The question here is which of 10 films that contain nickel has a work function of 4.347 eV, within 0.020 eV. We calculate the work function for one candidate at a time, using PBE in GPAW 26.7.0. The candidates and their mean nearest-neighbour distance, as known from earlier calculations, are these:

| candidate | crystal structure | film | mean nearest-neighbour distance (Å) |
|---|---|---|---|
| Al3Ni(111) | Cu3Au type | 8.9 Å | 2.612 |
| Nb3Ni2(110) | – | 12 Å, Ni at the surface | 2.564 |
| Ni3Sn4(001) | C2/m | 5.1 Å | 2.558 |
| NiGe(010) | Pmmn | 6.7 Å | 2.381 |
| CoNiGe2(010) | Pmc2_1 | 17.8 Å | 2.335 |
| Ni2Ge3(10-10) | P-3m1 | 7.0 Å | 2.344 |
| VCo2NiSi2(100) | Pmn2_1 | 7.3 Å | 2.257 |
| MnNi3(111) | Cu3Au type | 4.1 Å | 2.456 |
| AlNi(001) | P2_13 | 4.6 Å | 2.375 |
| NiSi(100) | Pnma | 10.4 Å | 2.287 |

In films that contain nickel, as earlier results show, the work function mostly decreases as the mean nearest-neighbour distance becomes larger. This served as our guide in the search.

First we calculate NiSi(100) and obtain 4.838 eV. Too high, so we move to a larger mean nearest-neighbour distance. The candidate Nb3Ni2(110) has 2.564 Å and gives 4.138 eV. A linear estimate from the last two results gives a mean nearest-neighbour distance of about 2.481 Å. The closest remaining candidate is MnNi3(111), at 2.456 Å. It gives 4.737 eV. The next candidate is chosen with a straight line through the last two results, which meets the target at a mean nearest-neighbour distance of about 2.526 Å. This is closest to Ni3Sn4(001) (2.558 Å), which gives 4.339 eV. This crystal is the one the search was after. Finding it took four runs in total.